The task is to find the pressure that gives NiSnPF (P4/mmm) a Fermi velocity of 2.31 ×10⁵ m/s within 0.02 ×10⁵ m/s. Each run is a PBEsol calculation in GPAW 26.7.0. These runs start from structures that had already been relaxed with PBE. Runs are restricted to the following settings: 0, 4, 8 and 12 GPa.

A first calculation at 8 GPa returns 2.56 ×10⁵ m/s. That is too high, and one run does not show which way to go, so the second run is at 12 GPa. It gives 2.68 ×10⁵ m/s.

A linear estimate from the last two points puts the target near -0.3 GPa. The closest setting that can be run is 0 GPa, and it gives 2.30 ×10⁵ m/s. The value is acceptably close to 2.31 ×10⁵ m/s, so no further runs are needed.